The target was an effective electron mass of 0.262 mₑ, within 0.040 mₑ. The candidates were 13 crystals that contain sodium. I calculated one at a time, with rSCAN in VASP.

The table lists the minimum direct gap of every candidate. These values come from earlier calculations.

| candidate | structure | minimum direct gap (eV) |
|---|---|---|
| Na2AlGaO4 | C2/m | 5.0 |
| Na3Sb | P6_3/mmc | 0.9 |
| Na2MgC2O6 | R-3 | 5.3 |
| Ba2NaBrO6 | Fm-3m | 1.4 |
| NaTaN2 | R-3m | 2.2 |
| NaLaTi2S6 | Amm2 | 0.8 |
| NaClO3 | P2_1/m | 5.7 |
| NaLaTi2O6 | Fm-3m | 2.2 |
| NaTlCl3 | Fm-3m | 1.7 |
| Ba2NaClO6 | Fm-3m | 1.4 |
| Rb2NaInF6 | Fm-3m | 6.4 |
| Cs2NaYBr6 | Fm-3m | 4.7 |
| NaSr2AsI2 | P-6m2 | 1.3 |

For crystals that contain sodium, earlier results show a clear trend. A larger minimum direct gap usually means a larger effective electron mass. So I picked candidates with that in mind.

The first candidate was Rb2NaInF6. Its effective electron mass came out at 0.576 mₑ. The result was above the target. So I went to a smaller minimum direct gap and chose Na2MgC2O6 (5.3 eV). That gave 1.216 mₑ. The rule of thumb failed for Na2MgC2O6. Its result moved away from the target, so minimum direct gap doesn't decide everything. The search went on. As the value exceeds the target, the next candidate is chosen with a smaller minimum direct gap. This is NaTlCl3 (1.7 eV), which yields 0.287 mₑ. That matches 0.262 mₑ within the tolerance. This is the one. It took three runs.